This search looks for a crystal with a volume per atom of 17.32 Å³, within 0.50 Å³, among 13 crystals that contain copper. The volume per atom is calculated with PBE+D3 in CP2K, one candidate at a time. The table below gives the known mean atomic mass of each candidate.

| candidate | structure | mean atomic mass (u) |
|---|---|---|
| KInCu2O4 | Amm2 | 43 |
| CuAsBr4 | C2/m | 76 |
| InCuAg2 | Pmn2_1 | 99 |
| ZnCu | CsCl type | 64 |
| CuAgSnSe3 | Cm | 88 |
| MgCuPBr | P4/mmm | 50 |
| InCuTe2 | I-42d | 108 |
| InCuSe2 | I-42d | 84 |
| CuSnO2 | P4/nmm | 54 |
| La2CuAgSi2 | P-6m2 | 84 |
| SrCuPbO3 | Imm2 | 68 |
| CaCu2GeSe4 | I-4 | 69 |
| CuSn3O4 | Pmm2 | 60 |

Earlier results cover crystals that contain copper. They show that a higher mean atomic mass mostly comes with a larger volume per atom. The workflow uses this to pick candidates.

Candidate one is KInCu2O4. It yields 13.37 Å³. The result lies below the target. The search moves to a higher mean atomic mass. The next candidate is CuSnO2, with 54 u. It yields 14.98 Å³. A linear estimate from the last two results points to a mean atomic mass of about 70 u. The closest remaining candidate is CaCu2GeSe4, with 69 u. Its result is 24.60 Å³. From the two latest results, a linear estimate puts the target at a mean atomic mass of 58 u. The next candidate is CuSn3O4, whose mean atomic mass is 60 u. The calculation gives 17.75 Å³. The sought crystal has been found. No further candidates are checked.